Log: mean nearest-neighbour distance of TiB (Pnma) as a function of biaxial strain in the (001) plane

I am searching for the biaxial strain in the (001) plane that brings the mean nearest-neighbour distance of TiB (Pnma) to 2.085 Å, within 0.002 Å. Each run is a PBEsol calculation in GPAW. Runs are possible at -1.6, -0.8, 0, +0.8 and +1.6 % and at no other setting.

The first run, at 0 %, gives 2.070 Å. Result is too low. From physics, stretching a crystal usually moves its atoms apart. Next I ran +0.8 %, and it gave 2.080 Å.

Closer, but not there yet. Going further in the same direction, +1.6 % gives 2.086 Å. Good enough: the result is within tolerance, and I made three runs in total.